Search among crystals of four elements for a target minimum optical phonon frequency

This section describes how I searched 14 crystals of four elements for a minimum optical phonon frequency of 24.25 cm⁻¹ (within 6.00 cm⁻¹), computing the minimum optical phonon frequency for each candidate in turn with PET-OMat-S in UPET 0.3.1. Earlier calculations provide the bulk modulus for each candidate, as listed in the following table.

| candidate | bulk modulus (GPa) |
|---|---|
| K2OsMoO6 (P4/mmm) | 174 |
| AlRu2BiO6 (R3) | 189 |
| PtSnPb4C4 (P3m1) | 79 |
| Pd2Sb2PBr (P2_1) | 81 |
| La2TaNbN4 (P-6m2) | 205 |
| HfTiCuAs3 (Pmm2) | 109 |
| BaTi2Sb2S (P4/mmm) | 58 |
| AlIn6As5N2 (Cm) | 61 |
| Cs2CuPbBr6 (Fm-3m) | 24 |
| Fe2CoNiB2 (Fmm2) | 228 |
| Zr3Hf2CN4 (I4mm) | 236 |
| Ti2VCN2 (I4/mmm) | 268 |
| TaWMoN3 (R3) | 358 |
| Mn2BiSbO6 (Cm) | 76 |

In earlier results for crystals of four elements, the ones whose bulk modulus is higher mostly have a minimum optical phonon frequency that is higher. This trend, which I apply only within crystals of four elements, guided the choice. Starting with BaTi2Sb2S, I obtain 67.68 cm⁻¹. The value is above the target. Moving to a lower bulk modulus, I calculated Cs2CuPbBr6, whose bulk modulus is 24 GPa, and found 22.34 cm⁻¹. That is within the tolerance of the target, and I stopped the search at this crystal.